Which of 11 crystals of space group I4_1/amd has a mean nearest-neighbour distance of 3.005 Å, to within 0.040 Å, is determined by calculating one candidate after another with revTPSS in VASP. Known values of the mean atomic mass are collected for every candidate in the table below.

| candidate | mean atomic mass (u) |
|---|---|
| TlReS4 | 86.5 |
| MoB | 53.4 |
| TiS2 | 37.3 |
| Sn | 118.7 |
| SnO2 | 50.2 |
| HfGeO4 | 52.5 |
| FeB | 33.3 |
| CrB | 31.4 |
| GeO2 | 34.9 |
| In | 114.8 |
| TiSe2 | 68.6 |

Earlier results for crystals of space group I4_1/amd show that those with a higher mean atomic mass mostly have a larger mean nearest-neighbour distance. This was used to guide the choice of candidates. A first calculation is performed for TiSe2 and yields a mean nearest-neighbour distance of 2.533 Å. A crystal with a higher mean atomic mass is required because the result lies below the target. In, with a mean atomic mass of 114.8 u, is calculated next and gives 3.030 Å. This crystal is thus the one sought, and no further candidates were calculated. In total, two runs were made.